# How to find the strain along [001] under uniaxial stress that gives WMoO6 (Pmm2) a wanted minimum direct gap

Here we search for the strain along [001] under uniaxial stress that gives WMoO6 (Pmm2) a minimum direct gap of 0.52 eV, with a tolerance of 0.01 eV, by running PBEsol calculations in GPAW. Runs are available at -0.75, 0, +0.75 and +1.5 % and at no other settings.

Starting at 0 %, the calculation returns 0.55 eV.

That is too high. With one run we cannot yet tell which way to go, so we try +0.75 % next and get 0.58 eV.

The straight line through our last two points crosses the target near -0.75 %. Running at -0.75 %, the closest setting, gives 0.52 eV.

That result is close enough to 0.52 eV, and we can stop.